We look for the pressure at which GaBAs2 (R3m) has a density of 5.911 g/cm³ (to within 0.030 g/cm³), using PET-MAD-S 1.6 in UPET. Runs can be performed at 0, 3, 6 and 12 GPa, but not at any intermediate setting.

A first run at 0 GPa gives 5.311 g/cm³. So far the value is too low. We know that pressure raises the density, so the search continues with 6 GPa and obtains 5.629 g/cm³. The last two runs suggest, on a straight line, a setting of about 11.3 GPa. We use 12 GPa and get 5.898 g/cm³. The result falls within the tolerance, and no further runs are needed.